In this exercise we look for the biaxial strain in the (0001) plane at which Si7SnC8 (P3m1) has a band gap of 1.05 eV, within 0.02 eV. The calculations are done with revPBE+D3(BJ) in GPAW 26.7.0. The calculations were done on structures relaxed beforehand with a separate method, r2SCAN. In this exercise the calculations can be carried out only at the settings -1.6, -0.8, 0, +0.8 and +1.6 %, so the answer must be chosen from among these values.

Starting at 0 %, we find 0.92 eV. Because the value is too low and one point fixes no direction, we take a second point at -1.6 %, where we find 0.65 eV.

A straight line through the last two runs reaches the target at about +0.77 %. The nearest available setting is +0.8 %, and it gives 1.04 eV. Since this is close enough to the target of 1.05 eV, no further runs are needed.